For Bi2S3 (single layer), the band gap depends on the biaxial strain in its plane. This search finds the biaxial strain in its plane that gives a band gap of 1.036 eV, within 0.020 eV. The calculations are done with rSCAN in GPAW. Only the settings 0, +1.2, +2.4 and +3.6 % are available for runs.

The starting setting is 0 %. The calculated value there is 1.369 eV.

With +1.2 %, the second run gives 1.243 eV. It is chosen because the first run, made at the end of the range, gave a value that is too high. Only one side of the range was left to search.

A linear estimate from the last two runs puts the target near +3.2 %. The closest setting that can be used is +3.6 %. It gives 1.042 eV.

This meets the tolerance. The workflow ends the search.